Calculations with r2SCAN in VASP are made one candidate at a time to find which of 10 crystals of three elements has a maximum zone-centre phonon frequency without LO shift of 392 cm⁻¹, within 20 cm⁻¹. Previously calculated values of mean nearest-neighbour distance are as follows.

<table>
<tr><th>candidate</th><th>structure</th><th>mean nearest-neighbour distance (Å)</th></tr>
<tr><td>BaMnO3</td><td>P6_3/mmc</td><td>2.0953</td></tr>
<tr><td>MgAl2Se4</td><td>I-42m</td><td>2.4313</td></tr>
<tr><td>Cd2TeS</td><td>P-4m2</td><td>2.6466</td></tr>
<tr><td>Ba3BiN</td><td>Pm-3m</td><td>3.0013</td></tr>
<tr><td>MnPtSb</td><td>half-Heusler</td><td>2.6892</td></tr>
<tr><td>LuNiSb</td><td>half-Heusler</td><td>2.6990</td></tr>
<tr><td>CsCdF3</td><td>cubic perovskite</td><td>2.4296</td></tr>
<tr><td>ScIn3N4</td><td>P3m1</td><td>2.1406</td></tr>
<tr><td>TlBiS2</td><td>R-3m</td><td>2.9371</td></tr>
<tr><td>YGa2N3</td><td>Immm</td><td>2.1286</td></tr>
</table>

Earlier results for crystals of three elements show that a larger mean nearest-neighbour distance mostly comes with a lower maximum zone-centre phonon frequency without LO shift. This trend guides the choice of candidates. Candidate 1 is YGa2N3, and the result is 613 cm⁻¹. With the result too high, the search turns to a larger mean nearest-neighbour distance. CsCdF3, with 2.4296 Å, gives 386 cm⁻¹. The result agrees with the target of 392 cm⁻¹ within the tolerance. The search ends with this crystal.